### Search over biaxial strain in the (001) plane for a chosen density in MoB (I4_1/amd)

At which biaxial strain in the (001) plane does the density of MoB (I4_1/amd) come to 8.958 g/cm³, within 0.020 g/cm³? Calculations with LDA in VASP 6.6.1 are used to answer this. Calculations are available only at the following settings: -2.4, -1.6, -0.8 and 0 %.

A first calculation at 0 % gives 8.830 g/cm³. It is known that stretching a crystal usually lowers its density. With the current value too low, the next run therefore uses -1.6 % and returns 9.015 g/cm³. A linear estimate based on the last two runs gives about -1.11 %. Taking the nearest available setting, -0.8 %, the result is 8.923 g/cm³. No setting meets the tolerance. The neighbouring settings -1.6 % and -0.8 % give results on either side of the target of 8.958 g/cm³, but neither is close enough. The nearer is -0.8 %, at 8.923 g/cm³, and linear interpolation between the two places the target at about -1.10 %.